### Finding the pressure that gives ScInSeO2 (P2/m) a chosen lattice parameter b

Here the lattice parameter b of ScInSeO2 (P2/m) should come out at 3.3773 Å, within 0.0070 Å. The unknown is the pressure. We search for it with AM05 runs in SIESTA. Runs are only possible at 0, 5, 10, 15 and 20 GPa.

At 0 GPa, the starting point, the value is 3.4239 Å. So far the value is too high. Since pressure usually shortens the lattice parameters, the search moves to 10 GPa. The result is 3.3477 Å. On a straight line through the last two results, the target lies at about 6.1 GPa. At 5 GPa, the nearest available setting, we get 3.3812 Å. The target is met, so the search finishes.